Among 12 crystals of space group Cm, one with a minimum direct gap of 0.45 eV, within 0.05 eV, is sought. Candidates are calculated one at a time with PBE in GPAW. Before these calculations, the structures were relaxed with rev-vdW-DF2.

The candidates and their known mean atomic mass are these:

| candidate | mean atomic mass (u) |
|---|---|
| Sn2BiSb3Te8 | 130.89 |
| Mo2SeS3 | 61.18 |
| ZnSn7Se8 | 95.51 |
| Al3InB2N6 | 25.12 |
| GeSn3O4 | 61.59 |
| ZnSn3O4 | 60.69 |
| ZnPb3O4 | 93.87 |
| YAl3B2N6 | 22.96 |
| CdSn3O4 | 66.57 |
| WMo3O12 | 41.48 |
| Mo4Te2SeS5 | 73.19 |
| W4Te7S | 138.38 |

Earlier results for crystals of space group Cm show that those with a higher mean atomic mass mostly have a smaller minimum direct gap. The choice of candidate follows this rule. For CdSn3O4, the first candidate, the minimum direct gap comes out as 0.96 eV. Since the result lies above the target, the next candidate should have a higher mean atomic mass. The choice is ZnSn7Se8 (95.51 u), giving 0.42 eV. This crystal matches the target, and the search ends here.